## Searching among crystals that contain silicon for a target mean nearest-neighbour distance

The task is to find, among 11 crystals that contain silicon, a crystal whose mean nearest-neighbour distance is 2.02 Å, within 0.03 Å. Each candidate is calculated in turn with CHGNet 0.3.0 as implemented in the chgnet package.

The mean atomic mass of each candidate is already known and is listed below.

```
candidate  structure  mean atomic mass (u)
Ni4SiGe3          Pm                  60.1
NiPtSiGe      Pmn2_1                  88.6
Ti3Si         P4_2/n                  42.9
Hf3Si2        P4/mbm                 118.3
Si2GeN4         Imma                  26.4
ZrTiSi4         Amm2                  41.9
SiGeO4           I-4                  27.5
Sr2MnSiO6      P-3m1                  35.4
ZrSi3O8           Pm                  25.3
Ni4SiGeO8      F-43m                  33.1
TiSi3O8         C2/m                  21.7
```

Among crystals that contain silicon, a higher mean atomic mass has mostly gone together with a larger mean nearest-neighbour distance in earlier results, and the choice of candidates is guided by this.

A first calculation for SiGeO4 yields 1.66 Å. The result lies below the target. Moving to a higher mean atomic mass, we calculate Ni4SiGe3 (mean atomic mass 60.1 u) and find 2.34 Å. A straight line through the last two results puts the target at a mean atomic mass of about 44.8 u. Of the crystals left, Ti3Si comes nearest, with 42.9 u, and gives 2.57 Å. Against the expected trend, Ti3Si moves the result away from the target, which shows that the mean atomic mass is not all that counts. We continue the search. With the result above the target, we continue with Ni4SiGeO8, whose mean atomic mass is lower at 33.1 u. It gives 1.83 Å. The last two results define a straight line that reaches the target at a mean atomic mass of about 35.6 u. The nearest candidate still available is Sr2MnSiO6, with 35.4 u, and its result is 2.01 Å. No further crystals need to be examined, since this one meets the target within the tolerance.